We search 16 crystals that contain cadmium for a crystal with a band gap of 0.942 eV, accepting deviations up to 0.080 eV. Each candidate is calculated separately with r2SCAN in GPAW.

The following table lists the formation energy of each candidate, as known from earlier calculations.

| candidate | structure | formation energy (eV/atom) |
|---|---|---|
| GaInCdSe4 | P222 | −0.732 |
| Mg2Cd2Te3Se | Fmm2 | −0.877 |
| Mg2ZnCd2Hg3Te8 | Cm | −0.551 |
| CdSnAs2 | Aem2 | −0.181 |
| Cd4HgTe2Se3 | Cm | −0.580 |
| CdPb2Te3 | P-3m1 | −0.459 |
| MgZn2CdO4 | C2 | −1.778 |
| MgZnCdO3 | P2_1/m | −1.852 |
| Zn2CdTe3 | C222_1 | −0.563 |
| CdCu2SnTe4 | Ama2 | −0.267 |
| Mg3Zn3Cd2Se8 | Cmm2 | −1.048 |
| Cd3TeSeS | Imm2 | −0.689 |
| ZnCd3HgTe4Se | C222 | −0.525 |
| MgCd2TeSe2 | Cmc2_1 | −0.910 |
| CdSnPb | Fmmm | 0.116 |
| In2CdGeP4 | I-42m | −0.276 |

For crystals that contain cadmium, earlier results indicate that a higher formation energy mostly comes with a smaller band gap, so the next candidate is picked accordingly.

We begin with CdCu2SnTe4, and the calculation gives 0.000 eV.

Because the last result is too low, we move to MgCd2TeSe2, whose formation energy of −0.910 eV/atom is lower. The calculation yields 1.150 eV.

The straight line through the last two results hits the target near −0.794 eV/atom in formation energy. Of the crystals left, GaInCdSe4 is nearest, with −0.732 eV/atom. It comes out at 1.339 eV.

Against the expectation, the value for GaInCdSe4 lies further from the target, which shows that the formation energy does not determine the outcome by itself. We proceed with the search. Since the result lies above the target, we turn to a crystal with a higher formation energy, namely CdPb2Te3 at −0.459 eV/atom. It gives 0.313 eV.

By a straight line through the last two results, the target lies near a formation energy of −0.626 eV/atom. Cd4HgTe2Se3 comes closest among the rest (−0.580 eV/atom) and gives 0.580 eV.

From the last two results on a straight line, the target lies at about −0.744 eV/atom in formation energy. The run on Cd3TeSeS (−0.689 eV/atom) gives 0.937 eV.

This crystal thus meets the target within the tolerance, which concludes the search after six runs.